We search 9 crystals of two elements for one with an electron mean free path at 300 K of 18.18 nm to within 0.50 nm, running PBEsol calculations in the unnamed plane-wave code one candidate at a time.

From earlier calculations we already know the Fermi velocity of each candidate:

```json
[
  {"candidate": "TaRu3", "structure": "Cu3Au type", "mean Fermi velocity (×10⁵ m/s)": 4.91},
  {"candidate": "LiZr", "structure": "CsCl type", "mean Fermi velocity (×10⁵ m/s)": 3.30},
  {"candidate": "InAu3", "structure": "Pmm2", "mean Fermi velocity (×10⁵ m/s)": 11.52},
  {"candidate": "MoN", "structure": "WC type", "mean Fermi velocity (×10⁵ m/s)": 6.44},
  {"candidate": "ZrAl", "structure": "Cmcm", "mean Fermi velocity (×10⁵ m/s)": 3.93},
  {"candidate": "HfAl3", "structure": "I4/mmm", "mean Fermi velocity (×10⁵ m/s)": 6.42},
  {"candidate": "NbMo2", "structure": "I4/mmm", "mean Fermi velocity (×10⁵ m/s)": 7.59},
  {"candidate": "Pd3Pt", "structure": "I4/mmm", "mean Fermi velocity (×10⁵ m/s)": 2.70},
  {"candidate": "Ga2Au", "structure": "antifluorite", "mean Fermi velocity (×10⁵ m/s)": 11.17}
]
```

For crystals of two elements, earlier results suggest a simple guide: a higher Fermi velocity usually comes with a longer electron mean free path at 300 K. We start with HfAl3, whose electron mean free path at 300 K comes out as 16.29 nm. With the result below the target, the next choice is NbMo2, which has a higher Fermi velocity of 7.59 ×10⁵ m/s. Its result is 17.87 nm. This is close enough, so the search ends with this crystal after two runs.